This search covers 9 crystals of three elements. The target minimum direct gap is 0.99 eV, with a tolerance of 0.03 eV. One candidate at a time is calculated with r2SCAN, using VASP. Before these calculations, the structures were relaxed with another method. That method was r2SCAN+D3(BJ). The mean atomic mass of all candidates is already available. It is listed below.

| candidate | mean atomic mass (u) |
|---|---|
| Bi2Te2S (Cm) | 141.04 |
| Ga2SeS (R3m) | 62.62 |
| AlB2N3 (R32) | 15.10 |
| ZrSeS (P3m1) | 67.42 |
| H2C7S6 (P-1) | 18.56 |
| Mo2SeS3 (P2_1/m) | 61.18 |
| ScAlCl6 (R3) | 35.58 |
| Sn3Se4S2 (C2/m) | 81.79 |
| In4Se3S (C2/m) | 91.03 |

Earlier results for crystals of three elements show a pattern. Those with a higher mean atomic mass mostly have a smaller minimum direct gap. This guides our choice among them. First, ZrSeS is calculated. Its minimum direct gap is 1.57 eV. The result is too high. The search moves to a higher mean atomic mass. The next candidate is In4Se3S, at 91.03 u. It yields 0.97 eV. The result lies within the tolerance. So this is the crystal sought.